The search determines the biaxial strain in the (001) plane at which the phonon-limited resistivity at 300 K of TaC (rock salt) reaches 20.37 μΩ cm to within 0.30 μΩ cm, using r2SCAN calculations in the unnamed code. Values exist only at -0.5, 0, +0.5 and +1 %, with no intermediate settings.

Run one, at +1 %, gives 22.73 μΩ cm. The next run uses 0 % and gives 19.79 μΩ cm. It lies on the only remaining side, because the first run, at an extreme setting, was too high. The runs at 0 % and +1 % enclose the target, and +0.5 %, lying between them, gives 21.12 μΩ cm. Between the neighbouring settings 0 % and +0.5 %, the result passes 20.37 μΩ cm, but neither setting comes within the tolerance. 0 % comes closest, with 19.79 μΩ cm. A linear estimate puts the target at about +0.22 %.

The following table lists all runs in chronological order.

| strain (%) | resistivity from phonons at 300 K (μΩ cm) |
|---|---|
| 1 | 22.73 |
| 0 | 19.79 |
| 0.5 | 21.12 |